The target is a mean nearest-neighbour distance of 2.21 Å, with a tolerance of 0.04 Å, and the candidates are 12 crystals that contain tin. Their mean nearest-neighbour distance is calculated one by one with PBE in VASP.

The mean atomic mass of every candidate is already known and is listed in the following table.

```
candidate           mean atomic mass (u)
Hf3SnO8 (P-43m)                     65.2
CuAuSn (I4/mmm)                    126.4
Si5Ge6Sn (Pm)                       57.9
Sn5SeS4 (Immm)                      80.1
SnC (P3m1)                          65.4
Cd2Sn2TeSe3 (Pmmm)                 103.3
Li4Au2SnPb (R3m)                    93.5
GeSnO4 (P2_12_12)                   42.6
Sn3N4 (P6_3/m)                      58.9
Cu3Ag3Sn2 (Amm2)                    94.0
ScNbSn2 (Pmn2_1)                    93.8
MgZn4SnO6 (Cm)                      41.7
```

The choice was guided by a trend seen in earlier results for crystals that contain tin, namely that a higher mean atomic mass mostly comes with a larger mean nearest-neighbour distance.

The first calculation is made for Hf3SnO8 and gives 2.07 Å.

With the result too low, Sn5SeS4 is chosen next for its higher mean atomic mass of 80.1 u. It gives 2.92 Å.

A straight line through the last two results puts the target at a mean atomic mass of about 67.7 u. Of the remaining candidates, SnC comes nearest, with 65.4 u, and it gives 2.20 Å.

Since this lies within the tolerance, the crystal in question is the one sought, and the search stops after three runs.